**Screening of films with (001) faces for a chosen ionisation energy**

I wanted to find which of 9 films with (001) faces has an ionisation energy of 4.85 eV, within 0.10 eV, calculating the ionisation energy for one candidate at a time with optB88-vdW in SIESTA. I took the structures from an earlier relaxation at the PBEsol level.

Earlier calculations provide the band gap for all candidates. I list them here.

| candidate | crystal structure | film | band gap (eV) |
|---|---|---|---|
| Hf3TiO8(001) | Immm | 10.1 Å | 1.520 |
| Y2O3(001) | P-42_1c | 8.8 Å | 2.639 |
| Ba2PbO4(001) | I4/mmm | 19.9 Å | 1.297 |
| LaNbO4(001) | I4_1/a | 8.6 Å | 3.840 |
| TiO2(001) | Pnma | 13.5 Å | 2.653 |
| Ta3N5(001) | Cmcm | 10.2 Å | 1.130 |
| TiMoN2O2(001) | C2/m | 18.9 Å | 1.289 |
| Ge(001) | diamond | 9.9 Å, H-capped | 1.036 |
| ZrGeO4(001) | I4_1/a | 13.2 Å | 3.807 |

I guide the choice by a trend seen in earlier results for films with (001) faces: those with a larger band gap mostly have a higher ionisation energy.

My first calculation was for TiMoN2O2(001). It gave 6.49 eV. To bring the value down, I picked Ge(001), with a smaller band gap (1.036 eV), and got 4.88 eV. This is the crystal the search was meant to find, and no further candidates need checking.